Calculations with PBEsol in VASP were used to determine at which biaxial strain in the (100) plane the mean nearest-neighbour distance of Sr2TiSnO6 (I4/m) comes to 2.038 Å, within 0.003 Å. Runs are available at -4.5, -3, -1.5 and 0 % and at no other settings, which means the setting in question can only be one of these.

A first calculation at -1.5 % yields 2.074 Å.

It is known that stretching a crystal usually moves its atoms apart. With the current value too high, this pointed the search toward -3 %, and the run there gave 2.056 Å.

Drawing a straight line through the two most recent points puts the target at roughly -4.5 %, and the run at -4.5 %, the nearest available setting, yields 2.038 Å.

That is close enough to 2.038 Å to fall within the tolerance, and no further runs were needed.